**Locating the thickness of a film with (100) faces at which MgSiN2 (Pna2_1) reached the desired surface energy**

Calculations with PBEsol in Quantum ESPRESSO 7.5 were made to find at which thickness of a film with (100) faces the surface energy of MgSiN2 (Pna2_1) would come to 2.020 J/m², with a tolerance of 0.002 J/m². Calculations could be performed at 5.3, 7.9, 10.6 and 13.2 Å, and at these settings alone.

The value obtained in the first run, at 7.9 Å, was 1.994 J/m².
As the result lay below the target and the direction was not yet known, a second run was made at 5.3 Å. This gave 1.862 J/m².
Going the other way, to 13.2 Å, gave 2.025 J/m², since the last step had led away from the target.
The target was bracketed by the runs at 7.9 Å and 13.2 Å. A run at 10.6 Å, which lay between them, gave 2.021 J/m².
With this value inside the tolerance, the search was complete after four runs.

The complete record of runs, in the order in which they were made, is given in the following table.

| thickness (Å) | surface energy (J/m²) |
|---|---|
| 7.9 | 1.994 |
| 5.3 | 1.862 |
| 13.2 | 2.025 |
| 10.6 | 2.021 |